We look among 15 point defects in crystals that contain selenium for one with a defect formation energy of 5.413 eV, within 0.200 eV. The defect formation energy is calculated with PBEsol in Quantum ESPRESSO, one candidate after another. The following table gives the maximum shift of a host atom for each candidate. All values come from earlier calculations.

| candidate | crystal structure | defect | max. shift of a host atom (Å) |
|---|---|---|---|
| CdCu2SnSe4 | I-42m | Sn interstitial, cell of 33 atoms | 1.8 |
| Ge6Te3SeS2 | P1 | Ge-on-S antisite (site 1 of 2), cell of 24 atoms | 0.1 |
| Cd2SeS | P-4m2 | S vacancy, cell of 31 atoms | 0.6 |
| ZrHfTe2Se2 | P2/m | Se vacancy, cell of 23 atoms | 0.4 |
| Zn4Te2SeS | P-42m | Se vacancy, cell of 31 atoms | 0.7 |
| Fe2Se3O9 | P6_3/m | Fe vacancy, cell of 27 atoms | 0.9 |
| BaSe | rock salt | Se interstitial, cell of 33 atoms | 2.2 |
| ZrHfSe4 | – | Hf-on-Zr antisite, sheet, cell of 24 atoms | 0.0 |
| InTlSe2 | I4/mcm | Se vacancy, cell of 31 atoms | 0.3 |
| Pb4TeSe2S | C2/m | Te-on-S antisite, cell of 32 atoms | 0.2 |
| K2Ag2TeSe | P4mm | K interstitial, cell of 25 atoms | 0.4 |
| TiWBSe | P-6m2 | W vacancy, cell of 31 atoms | 0.1 |
| Pb3TeSe2 | P2/m | Te vacancy, cell of 23 atoms | 0.2 |
| SrTiSeO2 | P4mm | O vacancy, cell of 29 atoms | 0.3 |
| Cd4Se3S | P-43m | S-on-Se antisite, cell of 32 atoms | 0.1 |

We know from earlier results that, within point defects in crystals that contain selenium, a larger maximum shift of a host atom usually comes with a higher defect formation energy, and we let this guide the choice.

Starting with the Ge-on-S antisite in Ge6Te3SeS2, we obtain a defect formation energy of 1.373 eV. This is too low, so the next candidate should have a larger maximum shift of a host atom. We take the Sn interstitial in CdCu2SnSe4, with a maximum shift of a host atom of 1.8 Å, and obtain 1.798 eV. Since the value is too low, we choose the Se interstitial in BaSe, which has a larger maximum shift of a host atom of 2.2 Å. The calculation yields 5.425 eV. This is close enough to the target of 5.413 eV, so this is the crystal we set out to find.